### Finding the shear strain between [110] and [001] that gives Si9Pb (I-4) a chosen minimum direct gap

The task is to find the shear strain between [110] and [001] at which Si9Pb (I-4) has a minimum direct gap of 0.99 eV, within 0.02 eV. Calculations with r2SCAN, run in VASP, provide the answer. The available runs cover 0, +1.8, +3.6 and +5.4 % and nothing in between.

We start at 0 % and obtain 1.30 eV. The search began at one boundary of the settings, where the value proved too high. Moving to the only side left, it tries +3.6 % and finds 1.16 eV. The last step was in the right direction but too small. Pushing on to +5.4 % gives 0.98 eV. The value meets the target of 0.99 eV within the tolerance. The search is complete after three runs. To hit 0.99 eV exactly, interpolation between the runs suggests a setting of about +5.30 %.